### On the choice of strain along [010] under uniaxial stress for a given uniaxial stress of TiMoTe4 (C2/m)

At what strain along [010] under uniaxial stress does TiMoTe4 (C2/m) attain a uniaxial stress of 0.9 GPa, to within 0.1 GPa? Calculations with rev-vdW-DF2 in VASP are used to answer this. Calculations are available only at the following settings: -2, -1, +1 and +2 %.

The first run, at -2 %, gives -1.2 GPa.

So far the value is too low. It is known that more stretching needs more tensile stress. The search therefore moves to -1 %, and the result is -0.7 GPa.

According to a linear estimate based on the last two runs, the target should be met at about +2.2 %. At +2 %, the nearest setting that can be used, the result is 1.7 GPa.

Drawing a straight line through the two most recent points, one expects the target at roughly +1.0 %. The run at +1 %, the nearest available setting, gives 0.9 GPa.

With this result inside the tolerance, the search is complete after four runs.